Our task is to find the pressure that brings the Debye temperature of RuSe2 (Pa-3) to 458 K, within 1 K. Each trial is a calculation with PBEsol, run in Quantum ESPRESSO. The choice is restricted. Runs are possible at 0, 1.5, 3, 4.5 and 6 GPa, and not at values in between.

The first run, at 0 GPa, gives 450 K.

The opening run, at one extreme of the settings, fell short of the target. Because of this, only settings on one side are left. We try 3 GPa next and obtain 458 K. That value is near enough to the target, so we stop after two runs.